For MgAlInO4 (R3m), runs with SevenNet-l3i5 in SevenNet search for the strain along [0001] under uniaxial stress that brings the transverse strain to -0.487 %, within 0.070 %. Sampling is restricted to -2.4, -1.2, +1.2 and +2.4 %, with nothing in between.

The search begins at -1.2 %, with a result of 0.374 %. The value so far is too high. Since a crystal that is stretched in one direction usually shrinks across it, the next run moves to +1.2 %, which gives -0.356 %. Right direction, but short of the target. Going on to +2.4 % gives -0.699 %. The search ends without a match. Results for +1.2 % and +2.4 %, which are neighbours among the available settings, lie on either side of -0.487 %, yet both fall outside the tolerance. The nearer one is +1.2 %, with -0.356 %. Linear interpolation puts the target at roughly +1.7 %.